Here are 12 crystals of three elements. We want one whose band gap comes to 5.2 eV, within 0.2 eV. Candidates are calculated one after another with PBE+U in the unnamed plane-wave code. The mean atomic mass of each candidate is known in advance, as the table shows:

```
candidate         mean atomic mass (u)
Mg7ZnSe8 (Cmmm)                     54
GaCuSe2 (I-42d)                     73
Zn4Te3Se (P-43m)                    90
WMo2S9 (P-3m1)                      55
TiGeO4 (F-43m)                      31
ZrSiO4 (F-43m)                      31
HfTiO4 (P-4m2)                      48
CaCO3 (R-3c)                        20
TiSiO4 (R3m)                        23
SnSiO4 (F-43m)                      35
Cu2TeSe (P-6m2)                     83
HfTiO4 (I4_1/a)                     48
```

The choice of candidates draws on a trend seen in crystals of three elements. There, a higher mean atomic mass mostly goes with a smaller band gap.

We start with HfTiO4 (I4_1/a). The calculation gives 3.6 eV. That is too low, so the next candidate should have a lower mean atomic mass. The choice is TiGeO4, whose mean atomic mass is 31 u. It gives 4.3 eV. The result falls short. We turn to a crystal with a lower mean atomic mass: CaCO3, at 20 u. Its result is 5.1 eV. It lies within the tolerance, so this is the crystal that was sought. The search took three runs.